**Pressure as a route to a target width of the top valence band in CdS (wurtzite)**

The question is at which pressure the width of the top valence band of CdS (wurtzite) reaches 2.39 eV, within 0.06 eV. Calculations with PBE in the unnamed plane-wave code answer it. Calculations are available only at -2, -1, 0, 0.9, 2.1, 4.5, 9, 15, 22.5 and 30 GPa, so the answer must be chosen from these settings.

In the first run, at -2 GPa, the value obtained is 1.44 eV. The value from the first run, made at a limiting setting, falls below the target. The search therefore continues on the only side left, where 4.5 GPa gives 1.77 eV.

A straight line through the last two runs reaches the target near 16.71 GPa. The nearest available setting, 15 GPa, gives 2.15 eV. A linear estimate places the target at about 21.63 GPa. At 22.5 GPa, the nearest available setting, the result is 2.43 eV. With this result inside the tolerance, the search stops.